Out of 12 films with (10-11) faces, the aim was to find one with a minimum direct gap of 3.0 eV, allowing 0.1 eV. Candidates were calculated one after another with r2SCAN in VASP 6.6.1.

Each candidate's mean nearest-neighbour distance had been calculated earlier. The values were as follows.

| candidate | crystal structure | film | mean nearest-neighbour distance (Å) |
|---|---|---|---|
| BeF2(10-11) | P6_222 | 6.6 Å | 1.50 |
| B(10-11) | R-3m | 4.0 Å | 1.68 |
| TiO2(10-11) | P6_222 | 3.9 Å | 1.87 |
| Rb2CO3(10-11) | P6_3/mcm | 4.1 Å | 1.80 |
| BaCd2P2(10-11) | P-3m1 | 10.3 Å | 2.74 |
| CaMg2Sb2(10-11) | P-3m1 | 7.1 Å | 2.82 |
| GeSb2Te2Se2(10-11) | R-3m | 10.6 Å | 2.71 |
| La2O3(10-11) | P-3m1 | 8.9 Å | 2.29 |
| MgAl2C2(10-11) | P-3m1 | 5.2 Å | 2.06 |
| CaZn2Sb2(10-11) | P-3m1 | 10.2 Å | 2.74 |
| LuInO3(10-11) | R-3 | 9.2 Å | 2.10 |
| CdTiO3(10-11) | R-3 | 4.3 Å | 1.89 |

For films with (10-11) faces, earlier results indicated that a larger mean nearest-neighbour distance mostly went with a smaller minimum direct gap. We used this to choose among the candidates.

For the first candidate, BeF2(10-11), the calculation gave 7.7 eV.

Being too high, the result led to the choice of GeSb2Te2Se2(10-11), a crystal with a larger mean nearest-neighbour distance of 2.71 Å, which yielded 0.2 eV.

A straight line through the last two results put the target at a mean nearest-neighbour distance of about 2.26 Å. Of the remaining candidates, La2O3(10-11) came nearest, at 2.29 Å, and gave 1.6 eV.

The linear estimate from the last two runs was a mean nearest-neighbour distance of about 1.87 Å. Among the crystals left, TiO2(10-11), at 1.87 Å, was nearest, and its calculation gave 3.1 eV.

With the value inside the tolerance around the target of 3.0 eV, this crystal was the answer, found after four runs.